### Determination of the biaxial strain in the (0001) plane that gave MgGeN2 (R-3m) the wanted band gap

The task was to find the biaxial strain in the (0001) plane at which the band gap of MgGeN2 (R-3m) reached 2.54 eV, within 0.02 eV. This was determined with PBE calculations in VASP. Before these calculations, all structures were relaxed with PBEsol. Runs were restricted to -2, -1, 0, +1 and +2 %.

A first calculation at 0 % returned 2.47 eV. The result fell short of the target, and a single run did not show which way to go. A second run at +2 % gave 2.16 eV.

The last step went the wrong way, so the next run was at -1 %, on the other side. It gave 2.55 eV. This satisfied the target value, 2.54 eV, within the tolerance. The search was stopped after three runs. By interpolating between the runs, 2.54 eV itself corresponded to roughly -0.88 %.